We search for the strain along [001] under uniaxial stress that brings the density of Li2TaNbO6 (C2) to 5.355 g/cm³ within 0.008 g/cm³, using PBEsol in VASP. The setup permits calculations at 0, +1, +2 and +3 % and at no other settings.

Starting at +2 %, the result is 5.242 g/cm³. The current result is too low, and stretching a crystal usually lowers its density. The search therefore tries +1 % next and obtains 5.296 g/cm³.

From the last two runs, a linear estimate gives about -0.1 %. The closest setting is 0 %, and it gives 5.350 g/cm³. That result meets the tolerance, and the search ends after three runs.